# In search of the right pressure: the band gap of GeO2 (Pa-3)

The aim here is to find the pressure at which GeO2 (Pa-3) attains a band gap of 1.124 eV, to within 0.030 eV. The answer comes from calculations with PBEsol, run in the unnamed plane-wave code. Calculations are available only at the following settings: 0, 3, 6 and 12 GPa.

An initial run is made at 3 GPa, and it gives 1.283 eV. Because the value is above the target and its trend is not yet known, the next run is placed at 6 GPa. It gives 1.420 eV. On a linear estimate from the last two runs, the target lies near -0.5 GPa. The nearest setting on offer is 0 GPa, with a result of 1.142 eV. That is close enough to the target of 1.124 eV, so the search stops after three runs.